Tuning the mean nearest-neighbour distance of LaCo5 (P6/mmm) through the pressure

The question was at which pressure the mean nearest-neighbour distance of LaCo5 (P6/mmm) reached 2.458 Å, within 0.002 Å. We answered it with PBEsol calculations in the unnamed code. Runs were possible only at 0, 3, 6, 9 and 12 GPa.

At 0 GPa, the first run gave 2.497 Å.

So far the result was too high. It is known that pressure usually brings the atoms closer together. That pointed to 6 GPa as the next setting. The run gave 2.471 Å.

A straight line through the last two runs reached the target at about 9.0 GPa. The nearest available setting was 9 GPa. It gave 2.459 Å.

This was within the tolerance. The search stopped.

Here is the full record of runs, from first to last.

| pressure (GPa) | mean nearest-neighbour distance (Å) |
|---|---|
| 0 | 2.497 |
| 6 | 2.471 |
| 9 | 2.459 |